The aim is to find the share of Te replaced by Se at which the lattice parameter a of GeTe (R3m) reaches 4.1111 Å, to within 0.0100 Å. This is answered with LDA calculations in CP2K 2026.2. Calculations can be run only at the following settings: 0, 25, 50, 75 and 100 %.

The first run, at 0 %, gives 4.1418 Å.

Next is 25 %, which gives 4.0878 Å. It was chosen because the first run, at an extreme of the range, gave a value above the target, so only one side of the range was left to search.

The search ends without a match. Settings 0 % and 25 % are neighbours, and their results bracket the target of 4.1111 Å, yet both fall outside the tolerance. Of the two, 25 % comes closest, with 4.0878 Å, and linear interpolation puts the target at roughly 14 %.